### Reaching a set volume per atom in Mg2HfSiO6 (R3) by changing the strain along [0001] under uniaxial stress

The question is at which strain along [0001] under uniaxial stress the volume per atom of Mg2HfSiO6 (R3) reaches 10.32 Å³, within 0.01 Å³. We answer it with PBE calculations in VASP. The settings we can actually compute are -1.2, 0, +1.2 and +2.4 %, and no others.

Starting from 0 %, we obtain 10.23 Å³. The value so far is too low. Since stretching a crystal usually gives it more volume, the next setting to try is +1.2 %, and it gives 10.32 Å³. The result matches 10.32 Å³ within the tolerance, which ends the search after two runs.